For CdS (zinc blende), we look for the thickness of a film with (110) faces that gives an electron affinity of 4.166 eV (within 0.020 eV). Calculations with r2SCAN in VASP 6.6.1 will tell us. Our choice is limited to 6.2, 8.2, 10.3 and 12.4 Å. Any other setting is outside what we can compute.

We start at 10.3 Å. The result is 4.226 eV. The result lies above the target. One run gives no direction, so we test 8.2 Å. That gives 4.173 eV. The result lies within the tolerance. The search is over after two runs.